## Finding the share of As replaced by Sb that gives AlAs (zinc blende) a chosen maximum zone-centre vibration frequency

The maximum zone-centre vibration frequency of AlAs (zinc blende) depends on the share of As replaced by Sb. We look for the share of As replaced by Sb that gives 349.07 cm⁻¹, within 2.00 cm⁻¹. For this we run PBEsol calculations in VASP 6.6.1. Settings in between cannot be run. The allowed settings are 0, 25, 50, 75 and 100 %.

We start at 0 %. The result is 382.99 cm⁻¹. The first run was made at an extreme setting. Its result was too high. That leaves only the settings on one side. The next choice is 50 %, which gives 366.03 cm⁻¹. By a straight line through the last two points, the target lies at about 100 %. We run at 100 %, the nearest setting. This gives 336.08 cm⁻¹. The last two runs give a linear estimate of about 78 %. The nearest available setting is 75 %. There we get 348.84 cm⁻¹. The tolerance is met. The search took four runs in total.